The question was at which biaxial strain in the (100) plane the mean nearest-neighbour distance of CoNiI4 (C2/m) reaches 2.6591 Å, within 0.0020 Å. It was answered by calculations with rev-vdW-DF2 in VASP. The answer has to be looked for among 0, +1, +2 and +3 %, since runs are possible at these settings only.

The first run, at +3 %, gave 2.6901 Å.

The run so far gave a value that is too high, and stretching a crystal usually moves its atoms apart. This points towards +2 %, which was run next and gave 2.6801 Å.

By a linear estimate through the last two runs, about -0.1 % would be needed. At 0 %, the nearest setting available, 2.6598 Å was obtained.

With this result the target of 2.6591 Å is reached within the tolerance, and the search was ended after three runs.